**Screening crystals of space group Cm that contain lead for a given shear modulus**

This section identifies which of 12 crystals of space group Cm that contain lead reaches a shear modulus of 28 GPa to within 2 GPa. Each candidate is calculated in turn with MACE-MPA-0 in MACE.

Earlier calculations provide the mean nearest-neighbour distance of each candidate, listed as follows.

| candidate | mean nearest-neighbour distance (Å) |
|---|---|
| SiPb2C | 2.237 |
| Ge3Pb | 2.557 |
| ZnPb2Se2S | 2.570 |
| Zr2SnPb3O9 | 2.137 |
| Si8GeSn2Pb | 2.444 |
| Si3Sn3Pb4 | 2.638 |
| SrZr2PbO6 | 2.143 |
| GeSn3Pb4 | 2.810 |
| Si5Ge6Pb | 2.436 |
| Ge7SnPb4 | 2.604 |
| Cu4Hg2GePbSe2S6 | 2.373 |
| Si4GeSn2PbO16 | 1.855 |

Among crystals of space group Cm that contain lead, a larger mean nearest-neighbour distance mostly goes with a lower shear modulus, according to earlier results. The search uses this trend.

We start with GeSn3Pb4, which gives 8 GPa.

This is below the target, so a crystal with a smaller mean nearest-neighbour distance is next: Si3Sn3Pb4, with 2.638 Å. It gives 11 GPa.

The value is too low. We therefore turn to Si8GeSn2Pb, whose mean nearest-neighbour distance is smaller at 2.444 Å, and obtain 29 GPa.

This crystal meets the target, and no further candidates are examined.